The task is to find which of 9 crystals of space group R3m has a maximum zone-centre phonon frequency without LO shift of 648 cm⁻¹, within 10 cm⁻¹. The maximum zone-centre phonon frequency without LO shift is calculated with r2SCAN in the unnamed plane-wave code, one candidate at a time. The table below lists the volume per atom of each candidate, as known from earlier calculations.

| candidate | volume per atom (Å³) |
|---|---|
| TaNbMoC2 | 12.38 |
| Ga7As6P | 22.38 |
| LiGaTe2 | 29.87 |
| YSc2GaN4 | 11.66 |
| Ga3B2As5 | 19.05 |
| Ga3InBSb5 | 27.90 |
| Cd2SeS | 27.08 |
| YSc3GaN5 | 11.61 |
| Mg2TeSe | 29.89 |

In earlier results for crystals of space group R3m, the crystals whose volume per atom is larger mostly have a maximum zone-centre phonon frequency without LO shift that is lower. This trend guides the choice.

The search starts with Ga7As6P. Its maximum zone-centre phonon frequency without LO shift is 367 cm⁻¹. Too low. Following the rule of thumb, we choose YSc3GaN5, whose volume per atom of 11.61 Å³ is smaller, and find 658 cm⁻¹. With this, the crystal that matches the target of 648 cm⁻¹ has been found.